## Selection of a crystal with a prescribed density from crystals of space group P6_3/mmc

Out of 8 crystals of space group P6_3/mmc, the search looks for one with a density of 4.90 g/cm³ ± 0.20 g/cm³. Each candidate is calculated in turn with PBE in the unnamed code. The following table gives the known mean atomic mass for all candidates.

| candidate | mean atomic mass (u) |
|---|---|
| TaAs3 | 101.4 |
| BaTl2B | 139.2 |
| Si3F | 25.8 |
| InP | 72.9 |
| V2Cd | 71.4 |
| Si3Sn2 | 64.3 |
| BeH | 5.0 |
| GaAs3 | 73.6 |

Earlier results for crystals of space group P6_3/mmc show that those with a higher mean atomic mass mostly have a higher density. This guides the choice of the next candidate.

Calculated first, InP has a density of 5.59 g/cm³. To bring the result down, a crystal with a lower mean atomic mass is chosen, namely Si3Sn2 at 64.3 u, and it yields 4.91 g/cm³. The search therefore ends with this crystal, having required two runs in total.